Crystals that contain scandium: looking for a given entropy at 298 K

This search goes through 13 crystals that contain scandium to find one with an entropy at 298 K of 28.94 J/(K·mol of atoms) within 1.00 J/(K·mol of atoms). Candidates are calculated one by one using PBEsol in VASP 6.6.1. For each candidate, the mean nearest-neighbour distance is known from previous calculations:

| candidate | structure | mean nearest-neighbour distance (Å) |
|---|---|---|
| ScAsO4 | I4_1/amd | 1.78 |
| ScPdSi | Pnma | 2.57 |
| ScAlN2 | P4/mmm | 2.15 |
| Sc4Bi3Sb | Pm-3m | 2.95 |
| ScAl2In | P4/mmm | 2.96 |
| Sc6In2CN | Fm-3m | 2.41 |
| MgScB4 | Pmmm | 2.01 |
| ScAlGa2N4 | Cmmm | 2.08 |
| ScTe | NiAs type | 2.91 |
| MgSc3B8 | P6/mmm | 2.03 |
| Sc2Al5Rh | I4/mmm | 2.83 |
| Sc3InN4 | I4/mmm | 2.23 |
| ScNi2Sn | Heusler | 2.67 |

The choice is guided by what earlier results show for crystals that contain scandium: where the mean nearest-neighbour distance is larger, the entropy at 298 K is mostly higher as well. The search begins with Sc6In2CN. Its entropy at 298 K is 25.73 J/(K·mol of atoms). That is too low, so we move to a crystal with a larger mean nearest-neighbour distance: ScNi2Sn, at 2.67 Å. It gives 35.24 J/(K·mol of atoms). A linear estimate from the last two results points to a mean nearest-neighbour distance of roughly 2.50 Å. The closest candidate left is ScPdSi, at 2.57 Å, which gives 29.05 J/(K·mol of atoms). That matches the target within the tolerance, and the search ends with this crystal.